A target bulk modulus among crystals of space group P3m1

Target: a bulk modulus of 330.42 GPa, within 10.00 GPa, among 12 crystals of space group P3m1. Candidates were calculated one by one with PET-OMAD-S in UPET 0.3.1.

Previous calculations provide the volume per atom for every candidate, listed below.

| candidate | volume per atom (Å³) |
|---|---|
| Ca2SbCl | 32.798 |
| Cd2HgS3 | 24.924 |
| SiC7 | 6.741 |
| Si5C | 16.507 |
| AlGa3SbAs3 | 24.153 |
| Ga3As2P | 21.805 |
| MgZn2Se3 | 23.580 |
| MgZnCd2S4 | 22.762 |
| TaV2RuCN3 | 9.366 |
| ZrHf2C2N | 12.112 |
| Si2SnPb | 28.150 |
| ZnCd2Te3 | 32.133 |

The choice is guided by earlier results for crystals of space group P3m1: in these, a larger volume per atom usually comes with a lower bulk modulus.

Starting with Cd2HgS3, we obtain 59.90 GPa. The value is too low, so the next candidate, SiC7, has a smaller volume per atom (6.741 Å³). It yields 330.82 GPa. This meets the target of 330.42 GPa, so it is the crystal in question.